At which biaxial strain in the (11-20) plane does the volume per atom of CoNiPd (P3m1) come to 12.200 Å³, within 0.020 Å³? The following runs with EAM in LAMMPS 22 Jul 2025 settle this. The workflow can run calculations only at -3, -2, -1 and 0 %.

The search begins with a run at 0 %, which gives 12.551 Å³. The current value is too high. Since stretching a crystal usually gives it more volume, the next setting has to lie on the side that corrects this, which is −1 %. It gives 12.417 Å³. Fitting a straight line to the last two runs places the target at about −2.6 %. We take −3 %, the nearest available setting, which yields 12.192 Å³. Since this is close enough to 12.200 Å³, within the tolerance, no further runs are needed. The search took three runs in total.